Using PBE in VASP, we look for the biaxial strain in the (001) plane at which AlInSbAs (Pmm2) has a volume per atom of 30.0 Å³, give or take 0.1 Å³. We can only run the calculation at -1.2, 0, +1.2 and +2.4 %.

To begin with, we calculate at 0 % and get 29.7 Å³.

With the value too low at this point, the physics helps: stretching a crystal usually gives it more volume. Following that, the next setting is +1.2 %, which gave 30.0 Å³. This is close enough to the target of 30.0 Å³, and the search ends after two runs.